We search 14 crystals that contain lithium for one with a minimum direct gap of 5.71 eV, within 0.20 eV, and calculate each candidate in turn with LDA in GPAW 26.7.0. We take the structures from an earlier relaxation with PBEsol. The known mean atomic mass of every candidate appears in the following table.

| candidate | mean atomic mass (u) |
|---|---|
| SrLi2SiO4 (P3_121) | 24 |
| LiCuBr2 (Pmn2_1) | 58 |
| BaLi2MgP2O8 (P-3m1) | 26 |
| CaLiAlF6 (P312) | 21 |
| Li2Se (antifluorite) | 31 |
| LiScO2 (I4_1/amd) | 21 |
| Rb2LiRhCl6 (P-3m1) | 49 |
| LiBO2 (P2_1/c) | 12 |
| KLiTaNbS6 (R3) | 51 |
| LiO (C2/m) | 11 |
| NaLiTa2O6 (Fm-3m) | 49 |
| Li2S (antifluorite) | 15 |
| LiSiBO4 (I-4) | 16 |
| Rb2LiRhF6 (P-3m1) | 39 |

Earlier results for crystals that contain lithium suggest a rule of thumb. If the mean atomic mass is higher, the minimum direct gap is mostly smaller, and this steers the search.

We start with Li2Se, which gives 3.34 eV. We need a higher result, so we take LiBO2, with a lower mean atomic mass of 12 u. The calculation gives 5.59 eV. This is the crystal we look for, and no further candidates are needed.